The problem is to find which of 12 crystals of space group R3m has a transverse speed of sound of 2.641 km/s, within 0.070 km/s. The transverse speed of sound is calculated with PET-OMat-S in UPET 0.3.1, for one candidate at a time. The mean atomic mass of each candidate is already known and is listed below.

```
candidate   mean atomic mass (u)
AlCoCu2                     53.3
AgPd3Sn                    109.2
Al3CoNi                     39.7
Al4GaSb5                    78.6
In7As6P                     91.7
FeCo2Pd2                    77.3
CuGeAsSe                    72.5
Li2V3MnO8                   25.0
Zr2FeRuSe2                  82.9
TaNbCo9W                    82.3
Si4GeC5                     24.5
Cd2TeS                      96.1
```

Since earlier results for crystals of space group R3m show that a higher mean atomic mass mostly accompanies a lower transverse speed of sound, we let the mean atomic mass guide the choice.

The first candidate is Cd2TeS. Its transverse speed of sound comes out as 1.545 km/s. Since the value is too low, the next candidate should have a lower mean atomic mass. We choose FeCo2Pd2 (77.3 u), which gives 1.666 km/s. The result falls short of the target. We therefore turn to AlCoCu2, whose mean atomic mass is lower at 53.3 u, and obtain 2.646 km/s. The value is within the tolerance of the target, and this crystal is the one sought.